Finding the biaxial strain in the (100) plane that gives LaLuO3 (Pnma) a target minimum direct gap

At which biaxial strain in the (100) plane does the minimum direct gap of LaLuO3 (Pnma) reach 4.60 eV, within 0.01 eV? You answer this with r2SCAN calculations in VASP. You can run the calculation only at -3.6, -2.4, -1.2 and 0 %.

You start at 0 % and obtain 4.73 eV.

The first value is too high, and the setting behind it already lies at the edge of the range. The remaining candidates all lie on one side, and -2.4 % comes next. It yields 4.66 eV.

Drawing a straight line through the last two results puts the target near -4.5 %. The run at -3.6 %, the nearest setting, gives 4.60 eV.

This lies within the tolerance, so the search stops.

For reference, the table below repeats each run from this section in the order in which it was performed.

| strain (%) | minimum direct gap (eV) |
|---|---|
| 0 | 4.73 |
| -2.4 | 4.66 |
| -3.6 | 4.60 |